The task is to pick from 9 films with (11-20) faces that contain nitrogen one whose electron affinity is 1.9 eV, to within 0.1 eV. I run r2SCAN calculations in VASP for one candidate after another. I took the crystal structures from earlier relaxations with PBE.

The table below shows the band gap for every candidate, taken from earlier calculations.

| candidate | crystal structure | film | band gap (eV) |
|---|---|---|---|
| ScAlN2(11-20) | P3m1 | 10.0 Å | 2.598 |
| Al2PN(11-20) | P3m1 | 8.7 Å | 1.531 |
| Sc3AlN4(11-20) | R-3m | 7.8 Å | 0.577 |
| B2PN(11-20) | R3m | 8.7 Å | 0.560 |
| YAlN2(11-20) | R3m | 6.8 Å | 1.772 |
| ZnSiN2(11-20) | R3m | 9.3 Å | 1.451 |
| SrMg2N2(11-20) | P-3m1 | 7.3 Å | 1.026 |
| YAl2InN4(11-20) | P3m1 | 8.5 Å | 1.647 |
| In3SbAsN(11-20) | P3m1 | 8.3 Å | 0.392 |

In earlier results for films with (11-20) faces that contain nitrogen, the electron affinity is mostly smaller when the band gap is larger. This tells me which candidate to try. First I calculate In3SbAsN(11-20): 4.5 eV. To bring the value down I need a larger band gap, so I calculate YAlN2(11-20) (1.772 eV) and find 1.9 eV. This crystal meets the requirement, and the search ends.